# On the biaxial strain in the (0001) plane required for a prescribed mean nearest-neighbour distance of CaAl2Si2 (P-3m1)

For CaAl2Si2 (P-3m1), the biaxial strain in the (0001) plane is sought that yields a mean nearest-neighbour distance of 2.6376 Å, with a tolerance of 0.0020 Å. Answers are obtained from PBEsol calculations carried out with SIESTA. Runs could be performed exclusively at 0, +1, +2 and +3 %, and no intermediate settings were considered.

The first run, at +1 %, gives 2.6205 Å.

The value obtained so far is too low. Since stretching a crystal usually moves its atoms apart, the next run used +3 %, which gave 2.6526 Å.

A straight line through the last two runs reaches the target at approximately +2.1 %. The nearest available setting, +2 %, gives 2.6368 Å.

This value lies within the tolerance, and the search therefore ends after three runs.

All runs described above are collected in the table below, in chronological order.

| strain (%) | mean nearest-neighbour distance (Å) |
|---|---|
| 1 | 2.6205 |
| 3 | 2.6526 |
| 2 | 2.6368 |